**Selection by longitudinal speed of sound among crystals with the Heusler structure**

Which of 11 crystals with the Heusler structure has a longitudinal speed of sound of 5.2 km/s, within 0.1 km/s? To answer this, the longitudinal speed of sound is computed for each candidate in turn, with PBEsol in Quantum ESPRESSO 7.5.

The candidates and their volumes per atom, taken from earlier calculations, are as follows.

```
candidate	volume per atom (Å³)
LiIn2Pd	17.2
ZrInNi2	15.1
BeAlCo2	9.9
TaAlNi2	13.0
NbAlRu2	14.3
ScAlAu2	17.2
IrWGe2	14.4
Y2ZnCu	20.9
LiAl2Ir	13.4
MgScAu2	18.0
Ga2RhRu	13.3
```

The choice was guided by a trend found in earlier results for crystals with the Heusler structure: where the volume per atom is larger, the longitudinal speed of sound is mostly lower. The first candidate is MgScAu2, with a calculated longitudinal speed of sound of 3.9 km/s. To raise the result, a candidate with a smaller volume per atom is selected: IrWGe2 (14.4 Å³), giving 4.7 km/s. A linear estimate from the last two results places the target near a volume per atom of 12.2 Å³. The closest remaining candidate is TaAlNi2 (13.0 Å³), which gives 5.3 km/s. The search concludes with TaAlNi2, whose value of 5.3 km/s meets the target after three runs.